This section looks for one among 12 crystals of space group P4_2/mmc with a Young's modulus of 40 GPa, within 3 GPa. Candidates are calculated one at a time with r2SCAN in VASP. The table below lists the volume per atom of each candidate. These values come from earlier calculations.

| candidate | volume per atom (Å³) |
|---|---|
| PdSe | 21.9 |
| PbO | 19.7 |
| PdO | 12.5 |
| CuO | 10.8 |
| AgO | 14.5 |
| PtSe | 21.7 |
| NiS | 15.6 |
| NiSe | 18.5 |
| PtS | 18.7 |
| NiO | 9.7 |
| PdS | 18.8 |
| SnSe | 30.2 |

For crystals of space group P4_2/mmc, a larger volume per atom mostly goes with a lower Young's modulus. The search uses this as a guide.

CuO is the first candidate. Its Young's modulus is 65 GPa. The value is too high. So the search moves to a larger volume per atom. The next candidate is NiS (15.6 Å³), which gives 74 GPa. Against the rule of thumb, NiS moved the result away from the target. So the volume per atom is only a rough guide. The search goes on. Since the value lies above the target, PbO is chosen for its larger volume per atom of 19.7 Å³. It yields 41 GPa. This crystal is the one sought. The search took three runs.